Using CHGNet 0.3.0 in the chgnet package, we looked for the pressure at which the lattice parameter a of BaCaSeO (P4/mmm) comes to 3.95 Å, allowing a deviation of 0.01 Å. Calculations are available only at 0, 1.5, 3 and 4.5 GPa, so the answer is limited to these settings.

Starting at 0 GPa, we obtain 4.04 Å. It is known that pressure usually shortens the lattice parameters. As the value so far is too high, the search turned to 3 GPa, where the result was 3.98 Å. A straight line through the last two runs reaches the target at about 4.5 GPa. The nearest available setting is 4.5 GPa, which gives 3.95 Å. That is close enough to the target, 3.95 Å, and the search stops here after three runs.